Which of 10 crystals of space group C2 has an effective electron mass of 0.664 mₑ, to within 0.070 mₑ? To answer this, candidates are calculated one after another with mBJ in VASP. The calculations were performed on structures that had been relaxed with PBE beforehand.

The table below lists the minimum direct gap of the candidates, taken from earlier calculations.

```
candidate      minimum direct gap (eV)
GePb2O6                          1.411
Hf2GeO6                          7.092
LuScSi2O7                        6.058
Na2AlInSi4O12                    6.466
Al2Ag2TeSe3                      2.057
AlGaN2O8                         6.916
Li2Al2TeSe3                      3.621
Na4ZrCO6                         6.088
SiSn2CO8                         4.442
SnSiO4                           4.599
```

Earlier results for crystals of space group C2 show that those with a larger minimum direct gap mostly have a larger effective electron mass. This guides the choice of candidates.

The first candidate is SnSiO4, with a calculated effective electron mass of 0.896 mₑ. As the result exceeds the target, the next candidate should have a smaller minimum direct gap. SiSn2CO8, at 4.442 eV, is chosen and yields 0.807 mₑ. This is too high, so a crystal with a smaller minimum direct gap is taken next. The choice is Li2Al2TeSe3, with a minimum direct gap of 3.621 eV, and it gives 0.395 mₑ. The screening stops here without a result. Taken together, the computed values and the selection rule indicate a minimum direct gap between 3.621 eV and 4.442 eV for the wanted crystal, and none of the candidates still untried lies in that range. The value closest to the target of 0.664 mₑ was 0.807 mₑ, obtained for SiSn2CO8.